This section determines the biaxial strain in the (001) plane that gives Ge3SnSe4 (C2/m) a density of 5.745 g/cm³, within 0.007 g/cm³, from WC calculations in SIESTA. The available settings are limited to -1, -0.5, 0, +0.5 and +1 %.

The first run, at 0 %, gives 5.785 g/cm³. So far the result is too high. From physics, stretching a crystal usually lowers its density. This points to +1 %, and the run gives 5.713 g/cm³. A straight line through the last two runs reaches the target at about +0.56 %. The nearest available setting is +0.5 %, which gives 5.748 g/cm³. This lies within the tolerance of the target, and the search ends here.